# Searching among films that contain chlorine for a prescribed electron affinity

We search 10 films that contain chlorine for one with an electron affinity of 3.21 eV to within 0.10 eV, computing each candidate in turn with HSE06@PBE in GPAW 26.7.0. Prior relaxation of the structures used PBE.

Below, each candidate is given with its band gap from prior calculations.

| candidate | crystal structure | film | band gap (eV) |
|---|---|---|---|
| Cs2PtBr4Cl2(110) | – | 8 Å, Cl at the surface | 2.9 |
| CaHCl(11-20) | P6_3/mmc | 5.8 Å | 4.2 |
| Rb5H4Cl(001) | I4/mmm | 12.4 Å | 3.6 |
| CsAgCl2(001) | Cmcm | 8.7 Å | 4.2 |
| CsMgCl3(11-20) | P6_3/mmc | 7.5 Å | 6.0 |
| Tl2SnCl6(111) | Fm-3m | 5.9 Å | 3.9 |
| KSClO3(001) | – | 7 Å, S at the surface | 3.6 |
| BiSeCl(010) | Pnma | 4.2 Å | 3.2 |
| Li4Cl3F(10-10) | – | 14 Å, F at the surface | 7.0 |
| K2NaCl3(11-20) | P-3m1 | 6.5 Å | 5.4 |

Guided by earlier results for films that contain chlorine, in which the electron affinity is mostly smaller where the band gap is larger, the search proceeds accordingly. Starting with CsMgCl3(11-20), we obtain an electron affinity of 1.78 eV. This is too low, so a crystal with a smaller band gap follows: CaHCl(11-20), with 4.2 eV. It gives 1.10 eV. The rule of thumb fails for CaHCl(11-20), whose result moved away from the target. The band gap alone does not decide the outcome. Since the value lies below the target, we choose BiSeCl(010), a crystal with a smaller band gap (3.2 eV). It returns 3.24 eV. After three runs, this crystal is identified as the one sought.